### Choosing the share of In replaced by Al that gives GaIn3N4 (Cm) its target lattice parameter a

Which share of In replaced by Al gives GaIn3N4 (Cm) a lattice parameter a of 11.56 Å, within 0.07 Å? Runs with PBE in VASP 6.6.1 settle this. We may carry out runs at 0, 33.3, 66.7 and 100 % and at no intermediate or additional settings.

Starting at 0 %, the calculation gives 12.83 Å. The first run, at the outermost setting, gave a value that is too high. With that, the search can only move in one direction. Next comes 66.7 %, with a result of 12.05 Å.

The last step went the right way but not far enough, so we go on to 100 %. It gives 11.53 Å. This is within the tolerance of the target, so the search ends here. Exactly 11.56 Å corresponds, by interpolation, to about 98.1 %.